Finding the biaxial strain in its plane that gives PtSe2 (single layer) a target mean nearest-neighbour distance

The mean nearest-neighbour distance of PtSe2 (single layer) should come to 2.541 Å, within 0.001 Å. Runs with PET-OMat-S in UPET search for the biaxial strain in its plane that gives it. Runs are possible only at -0.75, 0, +0.75 and +1.5 %.

A first run at 0 % yields 2.529 Å. Stretching a crystal usually moves its atoms apart. With the current value too low, the next setting is +0.75 %, which yields 2.535 Å.

A straight line through the last two runs reaches the target at about +1.50 %. The nearest available setting, +1.5 %, gives 2.541 Å. This is within tolerance of the target, so the search ends.

All runs described above, in the order they were made:

| strain (%) | mean nearest-neighbour distance (Å) |
|---|---|
| 0 | 2.529 |
| 0.75 | 2.535 |
| 1.5 | 2.541 |